Which of the crystals of space group P6_3mc has the density we want

Goal: find, among 8 crystals of space group P6_3mc, a crystal with a density of 10.009 g/cm³, within 0.200 g/cm³. We run vdW-DF-C09 in SIESTA on one candidate at a time.

We start from the mean atomic mass of each candidate, which is already known:

| candidate | mean atomic mass (u) |
|---|---|
| SnTeSe | 108 |
| TaNbCN | 75 |
| GaS | 51 |
| LaAuSn | 152 |
| SiC | 20 |
| In2TeSe | 109 |
| LaAuGe | 136 |
| TaSeS | 97 |

Looking at earlier results for crystals of space group P6_3mc, we see that a higher mean atomic mass usually comes with a higher density. That tells us where to look.

First up is SnTeSe: 6.361 g/cm³.

This is too low. A crystal with a higher mean atomic mass is next. This is LaAuSn, with a mean atomic mass of 152 u. It gives 9.890 g/cm³.

That's within the tolerance of the target, so we have found our crystal.